We require a crystal, from 10 crystals of two elements, whose volume per atom is 13.38 Å³ (tolerance 0.90 Å³). Each candidate is calculated in turn with the unnamed plane-wave code at the BLYP+D3(BJ) level. Known values of mean atomic mass for the candidates are as follows.

| candidate | structure | mean atomic mass (u) |
|---|---|---|
| SnTe | rock salt | 123.16 |
| BP | zinc blende | 20.89 |
| AlRu | CsCl type | 64.03 |
| BiTe | rock salt | 168.29 |
| TiCo | CsCl type | 53.40 |
| CdSe | wurtzite | 95.69 |
| SnTe | zinc blende | 123.16 |
| KBr | rock salt | 59.50 |
| AlNi | CsCl type | 42.84 |
| GaAs | zinc blende | 72.32 |

Past results for crystals of two elements suggest that a higher mean atomic mass mostly means a larger volume per atom, and this is used to guide the search.

We began with AlNi, which gives 11.39 Å³. The value falls short of the target. We therefore moved to TiCo, whose mean atomic mass is higher at 53.40 u, and obtained 12.43 Å³. The last two results, joined by a straight line, point to a mean atomic mass of about 63.05 u. AlRu, with 64.03 u, is the closest remaining candidate and gives 13.01 Å³. This is the crystal sought, and the search ends after three runs.